### Selection by ionisation energy among films that contain bromine

Among 11 films that contain bromine, the one with an ionisation energy of 6.14 eV, within 0.10 eV, is sought. Candidates are calculated one after another with r2SCAN, using the unnamed plane-wave code. The band gap of each candidate, known from earlier calculations, is listed in the following table.

```
candidate           crystal structure                     film  band gap (eV)
KAlBrF3(100)                        –   7 Å, Br at the surface          5.137
CaBr2(001)                     rutile                    8.8 Å          5.047
LiCuBrCl(11-20)                  P3m1                    5.8 Å          2.813
KBrO3(11-20)                      R3m                    8.9 Å          4.728
Rb2SiI5Br(100)                   I4mm                    3.9 Å          1.355
Ca3Br2F4(111)                       –   9 Å, Br at the surface          4.827
Zn6As3BrCl2(10-10)               P31m                   18.5 Å          0.662
LiBr(001)                   rock salt                   16.5 Å          5.752
RbPb2AsBr2(11-20)               P-6m2                    8.6 Å          1.043
Sr10Br2N5F3(001)                    –  13 Å, Br at the surface          1.367
Ca2BrCl3(11-20)                 P-6m2                    7.1 Å          4.825
```

Previous results for films that contain bromine show band gap and ionisation energy rising together in most cases, those with a larger band gap having a higher ionisation energy. This was used to direct the search.

The first candidate is Ca3Br2F4(111), with a calculated ionisation energy of 7.84 eV. This result is too high, so a crystal with a smaller band gap is taken next: LiCuBrCl(11-20), with 2.813 eV. It gives 5.44 eV. To raise the result, a candidate with a larger band gap is selected: KBrO3(11-20) (4.728 eV), giving 6.83 eV. The search ended without a result. On the evidence of the computed values and the rule that guided the selection, the sought crystal would have a band gap between 2.813 eV and 4.728 eV, but none of the remaining untried candidates falls within that range. The closest value obtained was that of KBrO3(11-20), at 6.83 eV.